**Searching crystals that contain magnesium for a target formation energy**

We search 15 crystals that contain magnesium for a formation energy of -0.8224 eV/atom, allowing 0.1000 eV/atom. One candidate at a time is calculated with PBEsol in VASP 6.6.1. From earlier calculations, the candidates have the following mean nearest-neighbour distances:

\begin{tabular}{lrr}
\hline
candidate & structure & mean nearest-neighbour distance (Å) \\
\hline
MgZnTe2 & P-4m2 & 2.6803 \\
Mg2Ga3InO8 & R-3m & 2.0045 \\
LiMg14Zr & Amm2 & 3.0829 \\
MgZn2O3 & I-4m2 & 1.9717 \\
Mg4CI4 & I4/mmm & 2.7010 \\
Mg5SeS4 & I-4m2 & 2.4614 \\
MgCdSnO3 & P3m1 & 2.1238 \\
Mg3CdF8 & P2/m & 2.0061 \\
SrMgHf2O6 & I-42m & 2.1306 \\
Mg2In2HgSi & Pm & 2.8003 \\
MgTiO3 & R3c & 1.8904 \\
MgO & R-3m & 2.1051 \\
MgZn3Se2S2 & P3m1 & 2.3912 \\
Mg4Si3GeN8 & P1 & 1.8346 \\
MgHgTe2 & P4/mmm & 2.9815 \\
\hline
\end{tabular}

Guide for the search: in earlier results for crystals that contain magnesium, a larger mean nearest-neighbour distance mostly came with a higher formation energy.

The calculation for LiMg14Zr, the first candidate, gives 0.0293 eV/atom. The result is too high. With a smaller mean nearest-neighbour distance of 2.8003 Å, Mg2In2HgSi is next and gives -0.0348 eV/atom. The value exceeds the target. A crystal with a smaller mean nearest-neighbour distance is next, MgZn3Se2S2 with 2.3912 Å, and it gives -0.8771 eV/atom. Its value matches the target of -0.8224 eV/atom within the tolerance, so this is the crystal we were looking for.